The question here is which share of C replaced by B brings the lattice parameter b of Ti2Ta2NbC5 (C2/m) to 3.1339 Å, within 0.0008 Å. I ran PBE in Quantum ESPRESSO to find it. The available runs cover 0, 6.67, 10 and 20 % and nothing in between.

I start at 20 % and get 3.1495 Å. My first run used a setting at one end of the available range, and the value came out too high. That left only the settings on one side. I ran 6.67 % next, and it gave 3.1392 Å. The value moved toward the target but not enough, so I try 0 %, further along. It gives 3.1338 Å. That meets the target: at 0 % the value is 3.1338 Å, reached after three runs. An interpolation between the runs puts exactly 3.1339 Å at about 0.12 %.

Each run discussed in this entry appears in the following table, in the order it was made.

```
share replaced (%)	b (Å)
20	3.1495
6.67	3.1392
0	3.1338
```